## Selection from films with (100) faces by minimum direct gap

Which of 11 films with (100) faces has a minimum direct gap of 2.176 eV, within 0.100 eV? The minimum direct gap is calculated for one candidate at a time with HSE06 in the unnamed plane-wave code.

The table lists the mean nearest-neighbour distance of every candidate, taken from earlier calculations.

\begin{tabular}{lrrr}
\hline
candidate & crystal structure & film & mean nearest-neighbour distance (Å) \\
\hline
ScHfTaO6(100) & P4\_2nm & 7.2 Å & 1.95 \\
Ca2PtO4(100) & Pbam & 14.3 Å & 2.09 \\
Ba2ZrO4(100) & I4/mmm & 4.2 Å & 2.18 \\
Ga2O3(100) & Pbcn & 14.7 Å & 1.91 \\
Cu2SiS3(100) & Cmc2\_1 & 10.8 Å & 2.16 \\
Zn3Hg2Se5(100) & Imm2 & 4.1 Å & 2.43 \\
BeAg2SnS4(100) & I-4 & 8.4 Å & 2.21 \\
CdSn4Se5(100) & I4/m & 9.3 Å & 2.73 \\
Cd2SiSnP4(100) & I-4 & 14.4 Å & 2.36 \\
Ba2HfSe4(100) & I4/mmm & 7.7 Å & 2.78 \\
Pb3O4(100) & Pbam & 10.2 Å & 2.20 \\
\hline
\end{tabular}

In earlier results for films with (100) faces, the minimum direct gap is mostly smaller when the mean nearest-neighbour distance is larger. This is used to choose the next candidate. First calculated: Cu2SiS3(100), at 3.072 eV. Too high. The next choice is Cd2SiSnP4(100), whose mean nearest-neighbour distance is larger at 2.36 Å. It yields 1.575 eV. A straight line through the last two results puts the target at a mean nearest-neighbour distance of about 2.28 Å. Of the remaining candidates, BeAg2SnS4(100) comes nearest, with 2.21 Å. It gives 2.434 eV. The search stops here with no match. For the mean nearest-neighbour distance, the results so far and the search rule give a range of 2.21 Å to 2.36 Å, which contains no untried candidate. In total, three runs were made, and the closest was BeAg2SnS4(100) with 2.434 eV.